**Screening films that contain tungsten for surface energy**

Among 12 films that contain tungsten, which has a surface energy of 2.9 J/m², within 0.1 J/m²? We calculate the surface energy for one candidate after another with PBEsol in VASP 6.6.1. Earlier calculations give the following values of mean nearest-neighbour distance for the candidates.

| candidate | crystal structure | film | mean nearest-neighbour distance (Å) |
|---|---|---|---|
| NbWO4(010) | Cmmm | 7.0 Å | 1.949 |
| YWN3(001) | C2/c | 11.6 Å | 1.923 |
| NbW2Mo(010) | Cmm2 | 9.0 Å | 2.692 |
| TaW(010) | Cmmm | 9.1 Å | 2.722 |
| MnW(010) | Cmmm | 10.7 Å | 2.543 |
| VW2CN2(010) | Amm2 | 7.1 Å | 2.066 |
| WMo(100) | Cmmm | 7.8 Å | 2.642 |
| W3Si4Ge2(001) | C2/m | 4.5 Å | 2.500 |
| TiWO4(010) | Cmmm | 10.3 Å | 1.934 |
| TaNbW2Mo2(010) | Amm2 | 9.0 Å | 2.705 |
| NbWC(11-20) | P3m1 | 7.7 Å | 2.086 |
| VWN2(100) | Imm2 | 7.0 Å | 2.038 |

For films that contain tungsten, earlier results indicate that the surface energy is mostly higher where the mean nearest-neighbour distance is larger. The choice of candidates follows this trend. We begin with VW2CN2(010) and obtain 3.1 J/m². This result is too high. A crystal with a smaller mean nearest-neighbour distance is tried next. That is VWN2(100), with a mean nearest-neighbour distance of 2.038 Å. It gives 3.0 J/m². Since this agrees with the target 2.9 J/m², the crystal sought has been found.